# Crystals of space group C2/c: screening for a target minimum direct gap

This report follows a search among 8 crystals of space group C2/c. The target is a minimum direct gap of 4.9 eV within 0.1 eV, and we calculate each candidate with LDA in Quantum ESPRESSO 7.5. The following table gives the known mean atomic mass for each candidate.

```
candidate	mean atomic mass (u)
NbAlO4	30.65
LaNbO4	49.30
MgSiO3	20.08
YNbO4	40.97
SbPO5	33.25
Rb2Cr2O7	35.17
PdAs2	85.42
NiAs2	69.51
```

The choice follows a trend from earlier results for crystals of space group C2/c: where the mean atomic mass is higher, the minimum direct gap is mostly smaller.

We start with NbAlO4, which gives 2.8 eV. The last value lies below the target, so the next candidate needs a lower mean atomic mass. We choose MgSiO3 (20.08 u), which gives 4.9 eV. This crystal meets the criterion, and the search closes.